# Which of the crystals that contain selenium has the required minimum direct gap

This search goes through 11 crystals that contain selenium one at a time, calculating the minimum direct gap with LDA (VWN) in FLEUR, until one reaches 0.56 eV within 0.07 eV. The crystal structures had been relaxed beforehand with HSE06.

For all candidates the mean atomic mass is already available:

| candidate | structure | mean atomic mass (u) |
|---|---|---|
| LiAlCd2Se4 | I-42m | 71.83 |
| Ba3Se2S | Immm | 100.33 |
| AlCd2AgSe4 | I-42m | 84.44 |
| Bi2SeO2 | I4/mmm | 105.79 |
| HgPb2SeS2 | P-3m1 | 126.35 |
| MgPb2SeS2 | P-3m1 | 96.97 |
| CdSe | wurtzite | 95.69 |
| MgSe | wurtzite | 51.64 |
| ZnAl2Se4 | I-42m | 62.18 |
| CdPb2SeS2 | P-3m1 | 111.65 |
| Pb2SeS | P4/mmm | 131.36 |

Among earlier results for crystals that contain selenium, those with a higher mean atomic mass mostly have a smaller minimum direct gap, which guides the choice here. The search starts with MgSe, giving 2.39 eV. The result is above the target, so we moved to Bi2SeO2, whose mean atomic mass is higher at 105.79 u. It gives 1.36 eV. Too high. A higher mean atomic mass should help, so Pb2SeS (131.36 u) comes next, giving 0.18 eV. A linear estimate from the last two points suggests a mean atomic mass near 123.13 u. The closest remaining candidate is HgPb2SeS2, at 126.35 u, giving 0.58 eV. This crystal matches the target of 0.56 eV, and the search stops.